We search for the biaxial strain in the (001) plane that gives NaTaO3 (cubic perovskite) a band gap of 2.137 eV within 0.008 eV. The band gap is calculated with LDA in GPAW. Only the settings 0, +1, +2 and +3 % are available for calculation.

The first run, at +1 %, gives 2.195 eV.

This value is too high. One run does not show which way to move, so a second run is made at +3 %. It gives 2.084 eV.

A straight line through the last two runs reaches the target at about +2.0 %. The nearest available setting is +2 %, which gives 2.140 eV.

The deviation from 2.137 eV is within the tolerance. In total, the search took three runs.